At which pressure does the mean nearest-neighbour distance of SnSiO4 (Cmmm) come to 1.843 Å, within 0.001 Å? This is determined here by calculations with MACE-MPA-0+D3(BJ), carried out in MACE 0.3.16. Runs can be performed at 0, 2, 4 and 8 GPa, and at no settings in between.

The first run, at 2 GPa, gives 1.839 Å. At this point the result is too low. It is known that pressure usually brings the atoms closer together. This points the search toward 0 GPa, where the value is 1.844 Å. Since this falls within the tolerance, the search is finished.